Which of 16 crystals that contain nitrogen has a transverse speed of sound of 4.888 km/s, within 0.060 km/s? The transverse speed of sound is calculated for one candidate at a time, with PET-OMAD-S in UPET 0.3.1. The mean atomic mass is already available for each candidate. It is shown in the table.

<table>
<tr><th>candidate</th><th>structure</th><th>mean atomic mass (u)</th></tr>
<tr><td>ZrHfN2</td><td>P4/mmm</td><td>74.43</td></tr>
<tr><td>YScAlN3</td><td>P3m1</td><td>33.81</td></tr>
<tr><td>Zr3Hf2VN6</td><td>P3m1</td><td>63.80</td></tr>
<tr><td>YScInN3</td><td>P3m1</td><td>48.45</td></tr>
<tr><td>Hf5Nb3N8</td><td>P2/m</td><td>80.20</td></tr>
<tr><td>Ga4AsN3</td><td>P-43m</td><td>49.48</td></tr>
<tr><td>Ca2AuN</td><td>Cmcm</td><td>72.78</td></tr>
<tr><td>HfNb2CN2</td><td>P3m1</td><td>67.39</td></tr>
<tr><td>Zr2Hf3N5</td><td>Immm</td><td>78.80</td></tr>
<tr><td>Zr5Hf3C2N6</td><td>Pm</td><td>68.73</td></tr>
<tr><td>ZrMoCN</td><td>P4/mmm</td><td>53.30</td></tr>
<tr><td>Hf2TiCN2</td><td>Imm2</td><td>74.15</td></tr>
<tr><td>YSc4InN6</td><td>C2/m</td><td>38.97</td></tr>
<tr><td>TiW2CN2</td><td>Amm2</td><td>75.93</td></tr>
<tr><td>HfTiNb2C2N2</td><td>P3m1</td><td>58.03</td></tr>
<tr><td>ZrHf3N4</td><td>Pm-3m</td><td>85.34</td></tr>
</table>

In crystals that contain nitrogen, the mean atomic mass and the transverse speed of sound mostly move in opposite directions, as earlier results show. Those with a higher mean atomic mass thus tend to have a lower transverse speed of sound. This guided the search.

The first calculation, for Zr2Hf3N5, gives 3.612 km/s. This falls short of the target. YScInN3 is chosen next, since its mean atomic mass of 48.45 u is lower. The result is 3.921 km/s. The result is below the target. So the next candidate has a lower mean atomic mass: YScAlN3, at 33.81 u. It gives 4.848 km/s. This crystal is the one sought. The search needed three runs in total.